Target: a maximum zone-centre phonon frequency without LO shift of 484.0 cm⁻¹ for KMgF3 (cubic perovskite), within 3.0 cm⁻¹. Variable: biaxial strain in the (001) plane. Method: PBEsol in VASP 6.6.1. The set of possible settings is fixed. It consists of 0, +1, +2 and +3 %.

The search begins at 0 %, with a result of 468.6 cm⁻¹. A value that is too low at an end setting leaves one direction open. The search takes that direction. +1 % gives 486.0 cm⁻¹. The tolerance is met. The search stops here.